Calculations with SevenNet-l3i5 in SevenNet serve to find the pressure at which the lattice parameter a of LuTiSeO6 (P312) equals 5.04 Å within 0.01 Å. No settings other than 0, 4, 8 and 12 GPa were accessible to the calculations.

A first calculation at 8 GPa gives 5.01 Å. Since pressure usually shortens the lattice parameters and the present value is too low, 4 GPa is the natural next setting. It yields 5.04 Å. The result meets the target of 5.04 Å within the tolerance, so the search stops here.